At which biaxial strain in the (0001) plane does the band gap of WTe2 (P6_3/mmc) reach 1.132 eV, within 0.010 eV? We answer this with HSE06@PBE calculations in GPAW. These calculations start from structures relaxed with rev-vdW-DF2. Calculations are available only at 0, +0.8, +1.6 and +2.4 %.

At +0.8 %, the initial calculation yields 1.170 eV.

Too high, but a single point leaves the direction open, so a second run follows at +1.6 %. It yields 1.127 eV.

The search is complete after two runs, since this value matches the target within the tolerance.

By interpolation, the setting for exactly 1.132 eV is about +1.507 %.